The question was at which biaxial strain in the (001) plane the in-plane stress of VPt2Si3 (Pmc2_1) reaches -9.506 GPa, within 0.900 GPa. I answered it with PET-OMAD-S calculations in UPET. The setup allows runs at -2.4, -1.2, +1.2 and +2.4 %, but not at any other setting.

At +1.2 %, the first result was 4.176 GPa. With the current value too high, and given that more stretching needs more tensile stress, the sensible next step was -1.2 %. It produced -4.521 GPa.

Going by a straight line through the last two points, about -2.6 % should hit the target. The nearest setting, -2.4 %, gave -9.415 GPa. This lands close enough to the target of -9.506 GPa, and the search ended after three runs.

Below is a table of all the runs described above, in the order I made them.

| strain (%) | in-plane stress (GPa) |
|---|---|
| 1.2 | 4.176 |
| -1.2 | -4.521 |
| -2.4 | -9.415 |